**Screening crystals that contain aluminium for a target mean nearest-neighbour distance**

I looked for a mean nearest-neighbour distance of 2.4255 Å, within 0.0200 Å, among 8 crystals that contain aluminium. Each candidate was calculated in turn, using PBE+D4 in CP2K 2026.2.

For guidance I used the mean atomic mass, which is known for all of them:

| candidate | structure | mean atomic mass (u) |
|---|---|---|
| Al2GaAs3 | P3m1 | 58 |
| AlN | rock salt | 20 |
| AlBAs2 | P-3m1 | 47 |
| Al2PN | Pmc2_1 | 25 |
| AlGa2As2P | Imm2 | 58 |
| AlInSbN | P3m1 | 69 |
| Al2O3 | R-3c | 20 |
| AlGaSbP | R3m | 62 |

Earlier results for crystals that contain aluminium show that those with a higher mean atomic mass mostly have a larger mean nearest-neighbour distance. I used that to pick the next candidate. First up was Al2PN. The result was 2.0221 Å. That falls short. A crystal with a higher mean atomic mass should help, so I ran AlGaSbP, whose mean atomic mass is 62 u. It gave 2.4410 Å. This one fits, so I stopped here.